The question is which of 11 films that contain zirconium has an ionisation energy of 6.353 eV, to within 0.100 eV. Candidates are calculated one after the other with r2SCAN in the unnamed code. For each candidate, earlier calculations provide the mean nearest-neighbour distance. They are summarised below.

| candidate | crystal structure | film | mean nearest-neighbour distance (Å) |
|---|---|---|---|
| ZrSeO(001) | P2_13 | 11.6 Å | 2.227 |
| ZrGeO4(010) | Cmmm | 10.0 Å | 1.938 |
| SrZrO2(11-20) | R3m | 5.4 Å | 2.075 |
| ZrGe2O6(10-11) | – | 12 Å, O at the surface | 1.869 |
| SrZrTiPbO6(100) | I-4 | 8.6 Å | 2.048 |
| Li2MgZrO4(100) | I-4m2 | 10.5 Å | 2.057 |
| Sr2ZrTiO6(100) | I4/m | 11.2 Å | 2.048 |
| ZrHf3O8(100) | Cmmm | 6.8 Å | 1.988 |
| ZrCoBi(110) | half-Heusler | 11.0 Å | 2.573 |
| Zr2SO3(010) | – | 10 Å, S at the surface | 2.175 |
| ZrTiO4(001) | P2/c | 10.2 Å | 1.930 |

Earlier results for films that contain zirconium show that the mean nearest-neighbour distance and the ionisation energy mostly move in opposite directions. This trend guides the choice of candidates. The search starts with SrZrO2(11-20), which gives 2.702 eV. This result is too low. A crystal with a smaller mean nearest-neighbour distance is taken next. This is ZrGe2O6(10-11), with a mean nearest-neighbour distance of 1.869 Å, and it gives 7.383 eV. Drawing a straight line through the two latest results gives a mean nearest-neighbour distance of roughly 1.914 Å. Among those left, ZrTiO4(001) lies nearest, at 1.930 Å. It yields 6.360 eV. ZrTiO4(001) meets the target with 6.360 eV. The search needed three runs.